There are 13 crystals that contain oxygen to choose from. We want a mean nearest-neighbour distance of 2.154 Å, with a tolerance of 0.010 Å. The unnamed code computes one candidate at a time with PBE+D3(BJ).

For every candidate, the mean atomic mass is already known. It is listed below.

| candidate | mean atomic mass (u) |
|---|---|
| ScAgO2 (P4/mmm) | 46.21 |
| SnSb2O4 (R-3m) | 60.89 |
| GaCuO2 (P4mm) | 41.32 |
| ZnSnO2 (P2_1/m) | 54.02 |
| SnPbO2 (P2_1/m) | 89.48 |
| WMoO4 (P-3m1) | 57.30 |
| CaCuSn2O4 (P4mm) | 50.63 |
| Sn2PbO3 (P2_1/m) | 82.10 |
| VAuO2 (R-3m) | 69.98 |
| ZnO (wurtzite) | 40.69 |
| CdSnO2 (P4mm) | 65.78 |
| Sr2CaCu2Sb2O8 (I4/mmm) | 47.59 |
| AuBiO2 (P4mm) | 109.49 |

Earlier results for crystals that contain oxygen show a pattern. Those with a higher mean atomic mass mostly have a larger mean nearest-neighbour distance. This guides the choice.

ZnO is calculated first. Its mean nearest-neighbour distance is 1.984 Å. The result lies below the target. So we move to a higher mean atomic mass. VAuO2, with 69.98 u, gives 2.148 Å. That is the crystal we wanted. The search took two runs.